At what biaxial strain in the (0001) plane does Si4SnC5 (R3m) reach a band gap of 0.97 eV, to within 0.02 eV? To find out, we run PBEsol calculations in Quantum ESPRESSO 7.5 at several settings. The set of settings that can be run is fixed to -1.5, 0, +1.5 and +3 %.

We start at 0 % and get 0.69 eV. We are below the target, but one run does not give us a slope. At -1.5 %, the next run gives 0.50 eV. Since the value moved away from the target, we switch direction and calculate at +1.5 %, which gives 0.85 eV. A linear estimate from the last two runs suggests +2.5 %. The nearest setting on offer is +3 %, and it gives 0.97 eV. That is close enough to 0.97 eV, and the search ends after four runs.